### Searching crystals of space group P3m1 for a chosen band gap

Which of 13 crystals of space group P3m1 has a band gap of 1.559 eV, within 0.060 eV? To answer this, we calculate the band gap with PBEsol in PySCF, one candidate at a time. These calculations start from structures that had been relaxed with r2SCAN, not with the method used for the values themselves.

Each candidate's mean atomic mass is known in advance. The values are as follows.

<table>
<tr><th>candidate</th><th>mean atomic mass (u)</th></tr>
<tr><td>LiSbS2</td><td>48.2</td></tr>
<tr><td>SnC</td><td>65.4</td></tr>
<tr><td>ZnCdSeS</td><td>72.2</td></tr>
<tr><td>ZnPbSeS</td><td>95.9</td></tr>
<tr><td>Al5GaN6</td><td>24.1</td></tr>
<tr><td>Cd3TeSe2</td><td>103.8</td></tr>
<tr><td>Ge11C</td><td>67.6</td></tr>
<tr><td>Si3Ge3SnC</td><td>54.1</td></tr>
<tr><td>GaInSbP</td><td>84.3</td></tr>
<tr><td>Si5SnC6</td><td>27.6</td></tr>
<tr><td>InB2PN2</td><td>32.6</td></tr>
<tr><td>Ru3SiGe4</td><td>77.7</td></tr>
<tr><td>Al3GaIn2P6</td><td>47.2</td></tr>
</table>

In earlier results for crystals of space group P3m1, the mean atomic mass and the band gap have mostly moved in opposite directions, so that a higher mean atomic mass usually means a smaller band gap. We follow this pattern when choosing the next candidate. The first candidate is Ru3SiGe4, with a band gap of 0.000 eV. Below the target: a lower mean atomic mass is needed, and InB2PN2, at 32.6 u, gives 0.339 eV. As the value falls short of the target, a crystal with a lower mean atomic mass is chosen next. This is Al5GaN6, at 24.1 u, and the result is 3.446 eV. A straight line through the last two results puts the target at a mean atomic mass of about 29.3 u. Of the remaining candidates, Si5SnC6 comes nearest, with 27.6 u, and gives 0.829 eV. After four runs, it is worth taking stock. The rule behind the search, together with the values computed so far, places the wanted mean atomic mass between 24.1 u and 27.6 u. None of the candidates left to try has a value in that interval, so the search stops at this point. Of the crystals computed, Si5SnC6 came closest, at 0.829 eV.